### Matching a wanted Fermi velocity within crystals that contain tin

Which of these 16 crystals that contain tin comes to a Fermi velocity of 7.8 ×10⁵ m/s, within 0.4 ×10⁵ m/s? Each is calculated in turn with PBE+D3(BJ) using CP2K. For each candidate, the mean nearest-neighbour distance is already known from previous calculations:

\begin{tabular}{lrr}
\hline
candidate & structure & mean nearest-neighbour distance (Å) \\
\hline
SnP & P-3m1 & 2.4294 \\
AgAu2Sn & P-6m2 & 2.7531 \\
GeSnPbC & R3m & 2.3664 \\
SnP & I4mm & 2.6301 \\
CuSn2 & I4/mmm & 2.8792 \\
SnP & WC type & 2.8076 \\
MgCuSn & half-Heusler & 2.6870 \\
SnSb & rock salt & 3.0673 \\
AuSn & NiAs type & 2.8394 \\
CdSnAs2 & R-3m & 2.8357 \\
AgAu2Sn & F-43m & 2.9069 \\
SnP & rock salt & 2.7774 \\
CdSnS2 & P4/mmm & 2.8068 \\
SnC & rock salt & 2.4134 \\
GeSnCS & R3m & 2.2248 \\
CuSnO2 & Pm & 2.0900 \\
\hline
\end{tabular}

Previous work on crystals that contain tin shows that their mean nearest-neighbour distances and Fermi velocities mostly increase together, which guides the selection. We begin with CdSnS2. Its Fermi velocity comes out as 7.0 ×10⁵ m/s. To raise the result, we choose CuSn2, whose mean nearest-neighbour distance of 2.8792 Å is larger. The calculation gives 10.1 ×10⁵ m/s. The last two results, joined by a straight line, reach the target at a mean nearest-neighbour distance of about 2.8255 Å. Next comes CdSnAs2, the closest left at 2.8357 Å, which gives 7.6 ×10⁵ m/s. That settles the search: this crystal is the one wanted.